We want a crystal with a band gap of 4.764 eV, give or take 0.200 eV, from a set of 10 crystals of two elements. Each candidate gets its own PBEsol calculation in Elk 10.4.9. The geometries used here had been relaxed with r2SCAN first. For guidance, here is the known mean atomic mass of each candidate.

| candidate | mean atomic mass (u) |
|---|---|
| Y2S3 (P-3m1) | 54.8 |
| Cr3Pt (Pm-3n) | 87.8 |
| MgTe (P4_2/mnm) | 76.0 |
| MgO (rock salt) | 20.2 |
| HfW2 (cubic Laves) | 182.1 |
| TiS (WC type) | 40.0 |
| Li2O (antifluorite) | 10.0 |
| TiTa (P4/nmm) | 114.4 |
| InO (I4/mmm) | 65.4 |
| SiGe (I-4m2) | 50.4 |

For crystals of two elements, the mean atomic mass and the band gap have mostly moved in opposite directions in earlier results. So we pick candidates with that in mind.

1. First up is TiS, with a band gap of 0.000 eV.
2. The last result sits below the target. Next comes Li2O, with its lower mean atomic mass of 10.0 u, and it gives 4.892 eV.

That fits the target of 4.764 eV. The crystal is found after two runs.